Which biaxial strain in the (0001) plane brings the lattice thermal conductivity at 300 K of LiNbO2 (P6_3/mmc) to 16 W/(m K), give or take 1 W/(m K)? The calculations below, done with PBEsol in VASP, settle it. Settings other than -1.5, -0.75, 0, +0.75 and +1.5 % could not be run, so only those values are covered.

Starting at -0.75 %, the result is 26 W/(m K). That is too high, and one run doesn't show which way to go, so the second run is at -1.5 %. It gives 31 W/(m K). Based on a straight line through the previous two runs, about +0.75 % should do it. Running at +0.75 %, the nearest option, gives 19 W/(m K). From a linear estimate through the last two runs, the target should be near +1.31 %. The closest available setting, +1.5 %, gives 15 W/(m K). That is within tolerance of the target, so the search stops here.

Below is each run mentioned above, listed in the order it was made.

| strain (%) | lattice thermal conductivity at 300 K (W/(m K)) |
|---|---|
| -0.75 | 26 |
| -1.5 | 31 |
| 0.75 | 19 |
| 1.5 | 15 |